The task is to find the biaxial strain in the (001) plane at which Al2CoNi (P4/mmm) has a volume per atom of 11.58 Å³, to within 0.02 Å³. The calculations use EAM in LAMMPS. The choice of settings is limited to 0, +1, +2 and +3 %.

A first run at +3 % returns 11.94 Å³.
So far the result is too high. We know that stretching a crystal usually gives it more volume. This points to +2 % as the next setting, which gives 11.82 Å³.
From the last two runs, a linear estimate gives roughly 0.0 %. The nearest setting is 0 %, with a result of 11.58 Å³.
The result lies within the tolerance, and the target of 11.58 Å³ is met after three runs.